The task is to find, among 11 crystals of three elements, one with an effective electron mass of 0.49 mₑ (within 0.04 mₑ). Candidates are calculated one by one using PBEsol in SIESTA 5.4.2.

Earlier calculations give the minimum direct gap for each candidate:

```
candidate          minimum direct gap (eV)
Al3InN4 (C2/m)                       2.051
ScInN2 (P4/nmm)                      0.521
Mg3Te2Se (P3m1)                      1.924
TiZnF6 (R-3)                         4.462
KAu3Se2 (P-3m1)                      1.608
Mg2HgS3 (P3m1)                       0.858
Nb2MoO8 (Cmm2)                       1.558
YNbO4 (Imm2)                         3.893
LuGaO3 (C2/m)                        2.648
Na2Zn2O3 (P2_1/c)                    1.192
Cs2SnF6 (Fm-3m)                      5.408
```

We can use a trend seen before in crystals of three elements: a larger minimum direct gap mostly comes with a larger effective electron mass. It points to the next candidate.

1. For Al3InN4, the first candidate, the calculation gives 0.33 mₑ.
2. The result is too low. We move to LuGaO3, whose minimum direct gap is larger at 2.648 eV, and get 0.34 mₑ.
3. That is too low, so next is a crystal with a larger minimum direct gap. This is YNbO4, at 3.893 eV, and it gives 1.07 mₑ.

The window for the minimum direct gap is 2.648 eV to 3.893 eV, based on the results so far and the rule guiding the search. Checked against the untried candidates, it comes up empty. The nearest value we found was 0.34 mₑ, for LuGaO3. The search ends without a match.